We want a crystal with a mean nearest-neighbour distance of 2.2639 Å, give or take 0.0200 Å, from a set of 12 crystals that contain nitrogen. Each candidate gets its own AM05 calculation in Quantum ESPRESSO 7.5.

For guidance, here is the known mean atomic mass of each candidate.

```
candidate,structure,mean atomic mass (u)
Si3N4,P6_3/m,20
ZrHfCN,P4/mmm,74
InN,zinc blende,64
Ta4N,Pm-3m,148
TaN,P6_3/mmc,97
B3PN2,I-4m2,15
TaMoCN,P3m1,76
GaAlN2,R3m,31
Pt3N,P6_322,150
GaInN2,P-4m2,53
Sc3AlN4,Pmmm,27
Hf3CdN4,Pm-3m,88
```

In earlier results for crystals that contain nitrogen, the mean nearest-neighbour distance was mostly larger where the mean atomic mass was higher. This helps decide which candidate to try.

For Si3N4, the first candidate, the calculation gives 1.7395 Å. The result is too low. We move to Ta4N, whose mean atomic mass is higher at 148 u, and get 2.2993 Å. Since the result is too high, we turn to Hf3CdN4, which has a lower mean atomic mass (88 u). It gives 2.2724 Å. This is the crystal we were looking for, so the search stops here.